A search over the strain along [001] under uniaxial stress for a target minimum direct gap of AlAs (zinc blende)

This search targets a minimum direct gap of 2.602 eV (within 0.020 eV) for AlAs (zinc blende) by varying the strain along [001] under uniaxial stress. All runs use r2SCAN in VASP 6.6.1. I could only run calculations at 0, +1.5, +3 and +4.5 %, so the answer is restricted to these settings.

The initial run at 0 % gives a value of 2.637 eV. I began at an extreme of the setting range and obtained a value above the target. That left settings on one side only, and I continued with +1.5 %, which yielded 2.552 eV. I could not find a setting that reaches 2.602 eV within the tolerance. The neighbouring settings 0 % and +1.5 % bracket the target, yet both miss it. I report 0 % as the closest, at 2.637 eV, and a straight line between the two results crosses the target at roughly +0.6 %.